**Solving for the strain along [11-20] under uniaxial stress at which SiC (R3m) reaches a target minimum direct gap**

The question is at which strain along [11-20] under uniaxial stress the minimum direct gap of SiC (R3m) reaches 2.91 eV. A tolerance of 0.01 eV is allowed. Calculations with PBE in VASP 6.6.1 answer it. Only the following settings can be computed: -3, -2, -1 and 0 %.

At 0 %, the first run yields 2.95 eV. An extreme setting was tried first. The value there is too high. Only one direction is left open. Setting -1 % is run next. It yields 2.91 eV. This is within the tolerance. The search ends.